## Searching over the pressure for a target change in volume per atom in ZrCo2Si2 (I4/mmm)

We look for the pressure that brings the change in volume per atom of ZrCo2Si2 (I4/mmm) to -4.092 %, with a tolerance of 0.300 %, using LDA calculations in GPAW. The set of available settings is limited to 5, 10, 15 and 20 GPa.

The first calculation is made at 5 GPa and gives -2.237 %. At the extreme setting the value is too high. With no setting further out to try, the search has to continue on the opposite side, and 15 GPa is the next candidate. Its result is -6.027 %. A straight line through the last two runs reaches the target at about 9.9 GPa. The nearest available setting is 10 GPa, which gives -4.227 %. That is within the tolerance, so the search finishes after three runs.